### Finding the biaxial strain in the (111) plane that gives Ge3N4 (I-43d) the wanted density

For Ge3N4 (I-43d), I look for the biaxial strain in the (111) plane that brings the density to 5.827 g/cm³, with a tolerance of 0.010 g/cm³. Each run is a PBEsol calculation in GPAW. For this question, I am limited to -1.5, -0.75, 0, +0.75 and +1.5 %.

I start with a run at +0.75 % and obtain 5.627 g/cm³. My result is too low at this point. Since stretching a crystal usually lowers its density, the next setting should be -0.75 %. It gives 5.758 g/cm³.

The linear estimate from the last two runs puts the target at about -1.54 %. The nearest setting I can use is -1.5 %, and there I get 5.826 g/cm³. I have reached the target of 5.827 g/cm³: -1.5 % gives 5.826 g/cm³, and the search needed three runs.